Target: a transverse strain of −0.51 % ± 0.09 % for CoPdSi2 (P2_1). Setting varied: strain along [100] under uniaxial stress. Method: LDA, run in SIESTA. Runs are possible only at the following settings: -2.4, -1.2, +1.2 and +2.4 %.

First run: −1.2 %, giving 0.47 %. So far the value is too high, and a crystal that is stretched in one direction usually shrinks across it. Hence the next run uses +2.4 %. Result: −0.88 %. By a straight line through the last two points, the target lies at about +1.4 %. +1.2 % is nearest and gives −0.45 %. The target −0.51 % is met within the tolerance, and the search ends.

The runs above, listed in the order in which they were carried out:

\begin{tabular}{lr}
\hline
strain (\%) & transverse strain (\%) \\
\hline
-1.2 & 0.47 \\
2.4 & -0.88 \\
1.2 & -0.45 \\
\hline
\end{tabular}